AM05 calculations in VASP, done one candidate at a time, are used to find which of 8 crystals that contain titanium has an electronic permittivity within 0.1 of 2.6. The atomic positions and cell shapes had already been relaxed with r2SCAN, not with the method used for these calculations.

The band gap of each candidate is known from earlier calculations and is listed in the table below.

```
candidate   structure  band gap (eV)
TiSiO4          F-43m           4.05
TiGeN2O            Cc           2.57
Ti2N2O         Cmc2_1           2.08
SrCaTi2O6       I-42m           2.13
TiZn2SnO6          R3           2.66
Zr3TiN4O2        Amm2           1.09
TiSi2GeO8          C2           4.42
MgTiZnSnO6         R3           2.81
```

Among crystals that contain titanium, a larger band gap has mostly gone with a lower electronic permittivity in earlier results. This guides which candidate to try next. MgTiZnSnO6 is the first candidate. Its result is 4.8. This is too high, so we move to a crystal with a larger band gap: TiSi2GeO8, with 4.42 eV. It gives 2.7. This matches the target of 2.6 within the tolerance, so this crystal is the one we were looking for, found after two runs.